This record covers a search among 10 crystals that contain barium for a maximum zone-centre phonon frequency without LO shift of 565 cm⁻¹ within 20 cm⁻¹. The maximum zone-centre phonon frequency without LO shift of each candidate was calculated individually, using PBE in SIESTA 5.4.2. The mean atomic mass of each candidate was already known and is listed below.

| candidate | structure | mean atomic mass (u) |
|---|---|---|
| Ba4GeBr4 | P-43m | 104.6 |
| Ba2TaGaO6 | P4/mmm | 62.1 |
| Ba2TaAlO6 | Fm-3m | 57.9 |
| BaSnN3 | cubic perovskite | 59.6 |
| Ba2ZrHfO6 | P4/mmm | 64.0 |
| Ba2YNbO6 | Fm-3m | 55.2 |
| BaSrPI | R3m | 95.7 |
| BaLi5 | P6/mmm | 28.7 |
| Ba4Sr | I4/m | 127.4 |
| BaLiBi | P-6m2 | 117.8 |

The choice was guided by earlier results for crystals that contain barium, among which a higher mean atomic mass mostly went with a lower maximum zone-centre phonon frequency without LO shift.

1. Run one was done for BaSrPI and gave 215 cm⁻¹.
2. The value was below the target. Ba2YNbO6 followed, with a lower mean atomic mass of 55.2 u, and yielded 778 cm⁻¹.
3. A straight line through the last two results put the target at a mean atomic mass of about 70.5 u. Of the remaining candidates, Ba2ZrHfO6 came nearest (64.0 u) and gave 703 cm⁻¹.

The search ended without a match. Based on the results so far and the rule that guided the search, the wanted crystal was expected to have a mean atomic mass between 64.0 u and 95.7 u, but none of the untried candidates fell in that range. The closest result was that of Ba2ZrHfO6, at 703 cm⁻¹.